Calculations with PBE in VASP are used to determine the biaxial strain in the (0001) plane at which the density of AlWN2 (P3m1) equals 8.603 g/cm³, within 0.030 g/cm³. Runs can be performed at -1.5, 0, +1.5 and +3 %, and at no other setting.

Run 1 is made at 0 % and gives 8.786 g/cm³. It is known that stretching a crystal usually lowers its density. As the value was too high, the search moved to +3 %, and the result was 8.423 g/cm³. A linear estimate based on the last two runs points to about +1.5 %, and the nearest available setting, +1.5 %, yields 8.600 g/cm³. This meets the target within the tolerance. In total, three runs were needed.